HfTaVC3 (P-3m1): finding the strain along [0001] under uniaxial stress that gives a chosen density

This section determines the strain along [0001] under uniaxial stress at which HfTaVC3 (P-3m1) attains a density of 11.37 g/cm³, with a tolerance of 0.01 g/cm³. All runs use PBE in VASP. Only the settings -1.6, -0.8, 0, +0.8 and +1.6 % can be computed.

We begin at 0 %. The result is 11.32 g/cm³.

The current value is too low. Since stretching a crystal usually lowers its density, the setting should move accordingly. The next run uses −1.6 %. Its value is 11.42 g/cm³.

The last two runs define a straight line. It meets the target at roughly −0.80 %, so the next run is at −0.8 %. The value is 11.37 g/cm³.

The tolerance is satisfied. The search therefore ends.